Tuning the lattice parameter c of Fe2SeS (P-6m2) by pressure

This section records a search for the pressure at which the lattice parameter c of Fe2SeS (P-6m2) equals 5.126 Å to within 0.002 Å. All runs used PBEsol in Quantum ESPRESSO. Calculations are possible at 0, 2, 4 and 6 GPa only, and at no other setting.

The first run, at 0 GPa, gives 5.176 Å. So far the value is too high. Since pressure usually shortens the lattice parameters, I moved to 2 GPa, which gives 5.158 Å. A straight line through the last two runs reaches the target at about 5.6 GPa. The nearest setting available is 6 GPa, which gives 5.126 Å. The result meets the target of 5.126 Å within the tolerance, so the search ends after three runs.